# Matching a target surface energy among films with (111) faces

Among 12 films with (111) faces, one with a surface energy of 2.30 J/m², within 0.09 J/m², was sought. Candidates were calculated one after another with MACE-MPA-0, using MACE. Below, each candidate is listed with its mean nearest-neighbour distance, taken from earlier calculations.

```
candidate     crystal structure    film  mean nearest-neighbour distance (Å)
CoSi2(111)             fluorite  18.3 Å                                2.310
Ni3Pt(111)           Cu3Au type   8.3 Å                                2.542
TeS3(111)                 Im-3m   4.8 Å                                2.563
Mg3Cd(111)           Cu3Au type  12.7 Å                                3.141
Ni(111)                     fcc   6.1 Å                                2.461
AuBi2(111)             fluorite   8.2 Å                                3.027
In(111)                     bcc   6.6 Å                                3.187
Cs2SnI6(111)              Fm-3m  13.9 Å                                3.199
Pd(111)                     fcc  13.4 Å                                2.800
Co(111)                     fcc  12.0 Å                                2.448
Al2Cu(111)         antifluorite  16.5 Å                                2.487
PdPt3(111)           Cu3Au type   4.6 Å                                2.778
```

In earlier results for films with (111) faces, those with a larger mean nearest-neighbour distance tended to have a lower surface energy. Candidates were chosen with this in mind.

1. For the first candidate, Mg3Cd(111), the result was 0.53 J/m².
2. A candidate with a smaller mean nearest-neighbour distance was needed because the result was too low. Ni(111), with 2.461 Å, gave 2.38 J/m².

The crystal therefore met the requirement, and the search stopped here.